The question here is at which pressure the lattice parameter a of BaSrPb2S6 (I-42m) comes within 0.01 Å of 6.79 Å. I answered it with LDA calculations in SIESTA. The answer has to come from runs at 0, 1, 2 and 3 GPa, as I cannot run at any other setting.

The first run, at 0 GPa, gives 6.88 Å. The current value is too high. From physics, pressure usually shortens the lattice parameters. The next setting is therefore 2 GPa, and there the value is 6.79 Å. With 6.79 Å at 2 GPa, the target is met after two runs.